Which biaxial strain in the (110) plane gives GaAlAs2 (P-4m2) a density of 4.320 g/cm³, within 0.010 g/cm³? Runs with PBE+D3 in CP2K 2026.2 settle it. Runs are possible only at the following settings: -3, -1.5, 0, +1.5 and +3 %.

At 0 % the result is 4.390 g/cm³.

So far the result is too high. Because stretching a crystal usually lowers its density, the search moves to +1.5 %, which gives 4.321 g/cm³. This is within the tolerance of the target, so the search ends.